The question considered here is at which strain along [110] under uniaxial stress the density of TiCoSb (half-Heusler) reaches 7.78 g/cm³, to within 0.01 g/cm³. It is answered by calculations with PBEsol in the unnamed plane-wave code. It should be understood that results can be obtained solely at -2.4, -1.2, 0, +1.2 and +2.4 %.

A first calculation at 0 % yields 7.71 g/cm³. At this stage the result is too low. It is known that stretching a crystal usually lowers its density, and the search therefore moves to -2.4 %, where the value is 7.78 g/cm³. This result agrees with the target of 7.78 g/cm³ within the tolerance, and the search ends after two runs.